This section searches 12 crystals that contain nitrogen for one with a Debye temperature of 425.7 K within 20.0 K. Each candidate's Debye temperature is calculated in turn with PET-MAD-S 1.6, using UPET. Earlier calculations give the following values of volume per atom for the candidates.

| candidate | structure | volume per atom (Å³) |
|---|---|---|
| InN | wurtzite | 15.5 |
| BeAgN | P2_1/c | 11.6 |
| Y2AlN3 | P-3m1 | 12.5 |
| VW2N3 | R32 | 9.7 |
| Hf2CN | P4/mmm | 12.1 |
| ZrTiN2 | P4/mmm | 11.0 |
| GaIn3N4 | Pm | 14.4 |
| Sc6Al3InN10 | Pm | 10.5 |
| Nb2MoCN2 | P3m1 | 10.8 |
| Pt2PN3 | P2_1 | 11.0 |
| In2CN | P4/mmm | 13.1 |
| TiNbN2 | Pmm2 | 10.3 |

Earlier results for crystals that contain nitrogen show that those with a larger volume per atom mostly have a lower Debye temperature, and this guides the choice of candidates.

A first calculation, for Pt2PN3, returns 520.9 K. This is too high, so a crystal with a larger volume per atom comes next: Hf2CN, whose volume per atom is 12.1 Å³. It gives 510.0 K. With the value above the target, a candidate with a larger volume per atom is needed, and In2CN (13.1 Å³) gives 449.4 K. Since the result is above the target, GaIn3N4 is chosen next for its larger volume per atom of 14.4 Å³. Its result is 421.8 K. That matches the target of 425.7 K to within tolerance, so this crystal is the one sought, found after four runs.